## Finding the pressure that gives MnGaNiPt (F-43m) a chosen lattice parameter a

The aim of this experiment is to find the pressure at which MnGaNiPt (F-43m) has a lattice parameter a of 5.89 Å, with a tolerance of 0.01 Å. The runs use PBEsol in GPAW. Within this protocol, a run can be made at each of 0, 4, 8 and 12 GPa, and at no setting outside this list.

At 4 GPa, the starting point, the calculation gives 5.92 Å. Because pressure usually shortens the lattice parameters, a result that is too high tells us which side to search next. The protocol takes 12 GPa and obtains 5.85 Å. Assuming a straight-line dependence through the last two runs, the target would be met at about 7.4 GPa. At 8 GPa, the nearest available setting, the result is 5.89 Å. That is within the tolerance, and no further run is needed.